The target was a mean nearest-neighbour distance of 2.589 Å for BaCdPF (P4/nmm), within 0.002 Å, reached by varying the thickness of a film with (100) faces. The calculations used r2SCAN in the unnamed code. Runs were possible only at 6.6, 8.7, 10.9 and 13.1 Å.

Run 1 was made at 8.7 Å and gave 2.568 Å.

The value was below the target. With a single run the direction was unknown, so a second run followed at 10.9 Å, giving 2.590 Å. That met the target of 2.589 Å within the tolerance, which closed the search.